Here I look among 10 sheets that contain bismuth for one with an electron affinity of 4.508 eV within 0.010 eV, calculating each candidate in turn with PBE+D4 in CP2K.

From earlier calculations, the candidates have the following mean nearest-neighbour distances.

| candidate | form | mean nearest-neighbour distance (Å) |
|---|---|---|
| Bi3SbTe6 | single layer | 3.069 |
| Bi4Te2Se3S | single layer | 2.936 |
| Bi2TeSe2 | single layer | 2.941 |
| Bi2Te3 | single layer | 3.105 |
| BiSbTe2Se | 2 layers | 3.011 |
| Bi2Se3 | turned 180°, Se over Se | 2.910 |
| Bi2Te2Se | 2 layers | 3.056 |
| Bi2As2Te2SeS3 | single layer | 2.695 |
| Bi2S3 | single layer | 2.676 |
| BiSbTe3 | single layer | 3.056 |

I choose using a trend from earlier results for sheets that contain bismuth: where the mean nearest-neighbour distance is larger, the electron affinity is mostly smaller.

The first candidate is Bi4Te2Se3S. Its electron affinity is 4.538 eV. The result is above the target. Next I try Bi2TeSe2, whose mean nearest-neighbour distance is larger (2.941 Å), and obtain 4.670 eV. This is against the rule of thumb: Bi2TeSe2 lies further from the target. Other factors besides the mean nearest-neighbour distance matter, so I keep searching. To bring the value down I need a larger mean nearest-neighbour distance, so I calculate Bi2Te2Se (3.056 Å) and find 4.457 eV. Linear estimate: a mean nearest-neighbour distance of about 3.028 Å. Among the remaining crystals BiSbTe2Se is closest, with 3.011 Å, and I find 4.513 eV. That matches the target of 4.508 eV within the tolerance, so I stop here.